**Finding the pressure that gives RbCl (rock salt) the melting point I want**

Which pressure brings the melting point of RbCl (rock salt) to 1062.2 K, within 10.0 K, can be answered with r2SCAN calculations in VASP, and that is what was done here. A machine-learned potential gave a first melting point, which was then corrected to r2SCAN. We can run the calculation at 0, 0.5, 1 and 1.5 GPa and at no other setting.

At 0 GPa, the first result is 873.1 K. The first run used the setting at the very end of the range, and its result was too low, so the search continued with the settings on the only side left, beginning with 1 GPa. It gave 1068.2 K. That meets the target within the tolerance, so we can stop here.